We look for the biaxial strain in the (010) plane that brings the volume per atom of Al2Ga2InP5 (Imm2) to 20.8 Å³, allowing a tolerance of 0.1 Å³. The calculations use vdW-DF-cx in SIESTA. Since calculations could be done at -3.6, -2.4, -1.2 and 0 % only, the question must be answered among these values.

We begin at 0 % and obtain 21.8 Å³. The value so far is too high. Since stretching a crystal usually gives it more volume, the next setting to try is -1.2 %, which gives 21.4 Å³. Still short of the target, we push on to -3.6 %, where the result is 20.8 Å³. We have thus reached 20.8 Å³ within the tolerance, and the search finishes here.